**Identification of a crystal with a prescribed maximum zone-centre phonon frequency without LO shift among crystals of three elements**

Which of 12 crystals of three elements has a maximum zone-centre phonon frequency without LO shift of 242.59 cm⁻¹, within 20.00 cm⁻¹, is examined here with PET-OMat-S in UPET 0.3.1, the maximum zone-centre phonon frequency without LO shift being calculated for one candidate at a time. The mean atomic mass is already known for each candidate and is listed in the following table.

<table>
<tr><th>candidate</th><th>structure</th><th>mean atomic mass (u)</th></tr>
<tr><td>TaNbO4</td><td>P-42_1m</td><td>56.3</td></tr>
<tr><td>AlCuIr</td><td>P3m1</td><td>94.2</td></tr>
<tr><td>WMo6C7</td><td>Cm</td><td>60.3</td></tr>
<tr><td>LiErTa</td><td>P6_3/mmc</td><td>118.4</td></tr>
<tr><td>ScNbSi4</td><td>F222</td><td>41.7</td></tr>
<tr><td>Ta2NbN3</td><td>P-3m1</td><td>82.8</td></tr>
<tr><td>NiCu2Pt</td><td>C2/m</td><td>95.2</td></tr>
<tr><td>Ta3NbPt2</td><td>Pmc2_1</td><td>171.0</td></tr>
<tr><td>ZnGeN2</td><td>Ima2</td><td>41.5</td></tr>
<tr><td>KMgAs</td><td>P4/nmm</td><td>46.1</td></tr>
<tr><td>MgFeF4</td><td>Cmmm</td><td>26.0</td></tr>
<tr><td>Al4GaAs5</td><td>Imm2</td><td>55.2</td></tr>
</table>

For crystals of three elements, it is known from earlier results that the maximum zone-centre phonon frequency without LO shift is mostly lower where the mean atomic mass is higher. This relation served as a guide in the search.

The first crystal examined is LiErTa, and its maximum zone-centre phonon frequency without LO shift is 399.33 cm⁻¹. To lower the result, a crystal with a higher mean atomic mass is selected: Ta3NbPt2 (171.0 u). Its calculation yields 229.55 cm⁻¹. This crystal is therefore the one that was sought, and the search was concluded after two runs.